Tuning the change in volume per atom of HgO (rock salt) by pressure

To find the pressure at which the change in volume per atom of HgO (rock salt) comes to -3.836 % within 0.500 %, we ran r2SCAN calculations in GPAW 26.7.0. The possible settings were 4, 8, 12 and 16 GPa, and runs were restricted to these.

Starting at 16 GPa, we obtained -8.959 %.

After the first run at the end of the range gave too low a value, the only settings left were on one side of it. We ran 8 GPa next. The result was -5.079 %.

Drawing a straight line through the last two results put the target near 5.4 GPa. The closest setting we could use was 4 GPa. It gave -2.734 %.

The search ended without a match. The target of -3.836 % lay between the results for 4 GPa and 8 GPa, which are adjacent settings, yet both missed the tolerance. 4 GPa came closest at -2.734 %. Linear interpolation put the target at about 5.9 GPa.